Matching a target maximum zone-centre phonon frequency without LO shift among crystals of three elements

The aim is to find, among 14 crystals of three elements, one whose maximum zone-centre phonon frequency without LO shift is 1340.2 cm⁻¹ within 20.0 cm⁻¹. Candidates are done one at a time, with PET-OMat-S in UPET.

The mean nearest-neighbour distance of each candidate is known from earlier calculations. The table lists it.

```
candidate,structure,mean nearest-neighbour distance (Å)
Al2NiAu,P3m1,2.56
TiCo2W,P4/mmm,2.59
Mg5SeS4,R3m,2.48
In4As3P,R3m,2.64
Ge4SeS3,Pm-3m,2.75
NiPdGe,P3m1,2.45
TaNbCo4,R-3m,2.51
NiPd2Sn,P4/mmm,2.79
Fe2Co3Pd3,P-4m2,2.58
KPd2As2,P4/mmm,2.74
CeBC,I4mm,1.77
TiAl2Ru3,P-3m1,2.61
Rb2PtSi2,P-3m1,2.72
Ga5As4N,R3m,2.33
```

In crystals of three elements, mean nearest-neighbour distance and maximum zone-centre phonon frequency without LO shift mostly move in opposite directions, according to earlier results. So a larger mean nearest-neighbour distance points to a lower maximum zone-centre phonon frequency without LO shift. This guides the choice. The first calculation, for In4As3P, gives 292.8 cm⁻¹. The value is too low. So the next pick is CeBC, whose mean nearest-neighbour distance is smaller, at 1.77 Å. It gives 1342.9 cm⁻¹. This crystal is the one sought. No further candidates need checking.